Using LDA as run in Quantum ESPRESSO 7.5, calculations are performed for GaAlN2 (P-4m2) at several values of the pressure until its mean nearest-neighbour distance lies within 0.002 Å of 1.887 Å. The calculations are possible at the settings 0, 4, 8, 12 and 16 GPa and at no others.

Starting at 4 GPa, the calculation returns 1.883 Å.

So far the value is too low. Since pressure usually brings the atoms closer together, the next setting should lie on the side that corrects this, and 0 GPa was chosen. It gave 1.894 Å. The closest result is that of 4 GPa, with 1.883 Å. It belongs to one of the two neighbouring settings 0 GPa and 4 GPa, whose results enclose the target of 1.887 Å without either falling within the tolerance. A straight line between them reaches the target at about 2.5 GPa.